Choosing among films with (11-20) faces by their electron affinities

Problem: find a crystal among 10 films with (11-20) faces with an electron affinity of 2.8 eV, within 0.1 eV. Method: calculate the electron affinity with optB88-vdW in CP2K 2026.2, candidate by candidate. Before these calculations, the structures had been relaxed with PBE.

For each candidate the band gap is already known from earlier calculations:

\begin{tabular}{lrrr}
\hline
candidate & crystal structure & film & band gap (eV) \\
\hline
SiGe3(11-20) & P3m1 & 8.0 Å, H-capped & 1.45 \\
Al4GaSbAs4(11-20) & R3m & 6.2 Å & 0.30 \\
Pb2SeS(11-20) & R-3m & 4.3 Å & 1.66 \\
TiSiC2(11-20) & P6\_3mc & 6.4 Å & 0.71 \\
Al3Ga2SbAs4(11-20) & R3m & 4.1 Å & 1.69 \\
B2PN(11-20) & R3m & 8.7 Å & 0.49 \\
AlGa4As5(11-20) & R3m & 6.1 Å & 0.40 \\
AlGaB2N4(11-20) & P3m1 & 7.2 Å & 2.07 \\
NaYS2(11-20) & R-3m & 8.0 Å & 2.47 \\
Ge4SnC(11-20) & P3m1 & 3.9 Å & 0.29 \\
\hline
\end{tabular}

Earlier results for films with (11-20) faces show that those with a larger band gap mostly have a smaller electron affinity. This guides the choice.

Our first choice is Al4GaSbAs4(11-20), and its electron affinity is 4.9 eV.

This is too high, so the next candidate should have a larger band gap: NaYS2(11-20), with 2.47 eV. It gives 2.8 eV.

No further crystals need to be checked, since this one is within the tolerance of the target.